Selection of a crystal with a given formation energy from crystals that contain titanium

The question is which of 11 crystals that contain titanium has a formation energy equal to −0.54 eV/atom to within 0.04 eV/atom. Candidates are calculated one after another with PET-OMAD-S, using UPET 0.3.1. The candidates and their volume per atom, as obtained in earlier calculations:

| candidate | structure | volume per atom (Å³) |
|---|---|---|
| TiPdSi2 | Pmn2_1 | 14.074 |
| TiVCN | R3m | 9.064 |
| Ti2TaNbSi4 | Pmmm | 14.973 |
| HfTi2B6 | R-3m | 8.896 |
| Ti2Nb2CN3 | P4mm | 10.108 |
| Ti3NbSi3Ge | Pm | 14.858 |
| Ti2Nb2MoN5 | Cm | 9.924 |
| HfTiMo2Si4 | C2/m | 15.147 |
| TiNbAl12W2 | Pmmm | 15.178 |
| Ti4CN3 | R-3m | 9.420 |
| Ti4Al3Si | Cmmm | 15.258 |

For crystals that contain titanium, earlier results indicate that volume per atom and formation energy mostly rise together: a larger volume per atom goes with a higher formation energy. This relation is used to select candidates. The search begins with Ti4Al3Si, which gives −0.48 eV/atom. Since the value exceeds the target, the search moves to a smaller volume per atom. Ti3NbSi3Ge, at 14.858 Å³, gives −0.54 eV/atom. The search is complete: the crystal sought has been identified after two runs.